Screening sheets that contain tellurium for a target minimum direct gap

One candidate at a time, r2SCAN+D3(BJ) calculations in VASP give the minimum direct gap of 10 sheets that contain tellurium, until one reaches 0.94 eV within 0.05 eV. From earlier calculations, the candidates have the following mean nearest-neighbour distances.

| candidate | form | mean nearest-neighbour distance (Å) |
|---|---|---|
| Mo3TeSe5 | single layer | 2.547 |
| WMoTe2S2 | 3 layers | 2.502 |
| Sb2Te2Se | 3 layers | 2.950 |
| HfTeSe | parallel, Se over Se | 2.736 |
| InSiTe3 | single layer | 2.569 |
| Ga2In4TeSe5 | single layer | 2.582 |
| BiSb3Te3S3 | single layer | 2.790 |
| Bi3SbTe4S2 | single layer | 2.929 |
| GaSb3Te2Se4 | 2 layers | 2.733 |
| Sc2Te2S | single layer | 2.712 |

In sheets that contain tellurium, earlier results link a larger mean nearest-neighbour distance mostly to a smaller minimum direct gap. This trend guides which candidate comes next.

We start with WMoTe2S2, which gives 1.31 eV.

To lower the result, Ga2In4TeSe5 is chosen for its larger mean nearest-neighbour distance of 2.582 Å. It gives 1.52 eV.

Ga2In4TeSe5 takes the result further from the target, contrary to expectation from its mean nearest-neighbour distance. Other factors matter, and the search continues. Since the value exceeds the target, HfTeSe follows, with a larger mean nearest-neighbour distance (2.736 Å) and a result of 0.96 eV.

The search ends with HfTeSe, whose value of 0.96 eV meets the target, after three runs.